Which of 12 crystals with the half-Heusler structure has a minimum optical phonon frequency of 87 cm⁻¹, within 4 cm⁻¹? We calculate the minimum optical phonon frequency with r2SCAN in the unnamed plane-wave code, one candidate at a time. Before we start, it helps to look at the mean nearest-neighbour distance of each candidate, which is known from earlier calculations.

| candidate | mean nearest-neighbour distance (Å) |
|---|---|
| TiPtSn | 2.680 |
| ScPdSn | 2.759 |
| PtGeAs | 2.628 |
| PdRuGe | 2.490 |
| PdGeAs | 2.627 |
| PtWSi | 2.554 |
| CePdSn | 2.897 |
| RbAgSe | 3.125 |
| LaPdSn | 2.971 |
| ZrPtSn | 2.762 |
| HfPtSn | 2.747 |
| AlCuAg | 2.540 |

Among crystals with the half-Heusler structure, earlier results show that the minimum optical phonon frequency is mostly lower when the mean nearest-neighbour distance is larger. This guides our choice of candidate.

First up is AlCuAg, for which we obtain 169 cm⁻¹.

The result is above the target. Following the rule of thumb, we move to a larger mean nearest-neighbour distance and choose ZrPtSn (2.762 Å), which gives 165 cm⁻¹.

To bring the value down toward the target, we try RbAgSe, with a larger mean nearest-neighbour distance of 3.125 Å. The result is 17 cm⁻¹.

From a linear estimate through the last two points, the target lay near a mean nearest-neighbour distance of 2.953 Å. The nearest candidate left was LaPdSn, with 2.971 Å. Its result was 86 cm⁻¹.

We are now close enough to the target of 87 cm⁻¹, and this crystal is the one we wanted.